The target is a mean nearest-neighbour distance of 1.720 Å with a tolerance of 0.030 Å, among 9 crystals that contain mercury. Calculations use LDA in VASP, one candidate at a time. The table lists the known mean atomic mass of every candidate.

```
candidate	mean atomic mass (u)
Hg3SiTe (Pmmm)	151
Mg3Cd4HgSe8 (Pm)	85
Al3Hg5 (C2)	135
BeHg4Te5 (Imm2)	145
HgZnTe2 (R3m)	130
ZnHgSeS (R3m)	94
ZnHgS2 (R3m)	83
Cu2HgO4 (I4_1/amd)	56
HgGeH6 (Fm-3m)	35
```

Among crystals that contain mercury, a higher mean atomic mass has mostly gone with a larger mean nearest-neighbour distance in earlier results, and the search uses this.

1. We begin with Hg3SiTe. Its mean nearest-neighbour distance comes out as 2.730 Å.
2. The result lies above the target. A crystal with a lower mean atomic mass comes next, HgGeH6 (35 u), and gives 1.735 Å.

With this result, the crystal fits the target of 1.720 Å, and no further candidates are needed. The search took two runs.